## Targeting a given elastic constant C12 within crystals of space group P3m1 that contain carbon

Target: an elastic constant C12 of 107.5 GPa within 2.0 GPa, among 13 crystals of space group P3m1 that contain carbon. Each candidate was calculated individually with GFN1-xTB using tblite. The volume per atom of each candidate, taken from earlier calculations, is listed below.

\begin{tabular}{lr}
\hline
candidate & volume per atom (Å³) \\
\hline
Si3PbC4 & 12.6 \\
HfSi3C4 & 12.5 \\
Si3GeC4 & 11.7 \\
Si5SnC6 & 11.6 \\
Si2Ge3C & 19.9 \\
Si3SnC4 & 11.8 \\
Si7GeSnC7 & 12.6 \\
Si4GeSnC4 & 13.4 \\
TiGe3C4 & 12.2 \\
SiC2 & 9.4 \\
Ge4SnC3 & 16.0 \\
Si7SnC8 & 11.5 \\
TiSi4C5 & 11.3 \\
\hline
\end{tabular}

Earlier results for crystals of space group P3m1 that contain carbon show that those with a larger volume per atom mostly have a lower elastic constant C12. This trend guided the choice of candidates.

First, SiC2 was calculated. The result is 137.7 GPa.

Since the value exceeds the target, Si4GeSnC4 was taken next because of its larger volume per atom of 13.4 Å³. The result is 84.5 GPa.

Connecting the last two results by a straight line gives a volume per atom of about 11.7 Å³ for the target. The next candidate, Si3GeC4 (11.7 Å³), gives 118.8 GPa.

A straight line through the last two points reaches the target at a volume per atom of about 12.3 Å³. Among the candidates not yet calculated, TiGe3C4 (12.2 Å³) is closest and yields 107.5 GPa.

This crystal meets the criterion, and the search stops here.